### Setting the pressure for a given volume per atom of SnPbO3 (cubic perovskite)

It is to be determined at which pressure a volume per atom of 13.259 Å³ ± 0.030 Å³ is obtained for SnPbO3 (cubic perovskite). PBEsol calculations are run in Quantum ESPRESSO for this. The runs are restricted to 0, 2, 4 and 8 GPa.

The search is started at 0 GPa, where 13.569 Å³ results. Because pressure lowers the volume per atom, a value that is too high indicates on which side the next setting should lie. The setting 4 GPa was taken and yielded 13.257 Å³. The target of 13.259 Å³ is reached within the tolerance. No further settings were tried.